We want the pressure at which SrCaO2 (R-3m) has a maximum zone-centre phonon frequency without LO shift of 455 cm⁻¹. A deviation of up to 1 cm⁻¹ is acceptable. The calculations use PBE in the unnamed code. Runs are available only at 0, 2, 4 and 6 GPa.

The search starts at 0 GPa, which gives 436 cm⁻¹. The first run used an extreme setting. Its value is too low. Only settings on one side remain. The next run uses 2 GPa. It gives 446 cm⁻¹. Draw a straight line through the last two results. It meets the target near 3.8 GPa. We run the nearest setting, 4 GPa, and get 455 cm⁻¹. This meets the target within the tolerance. The search took three runs.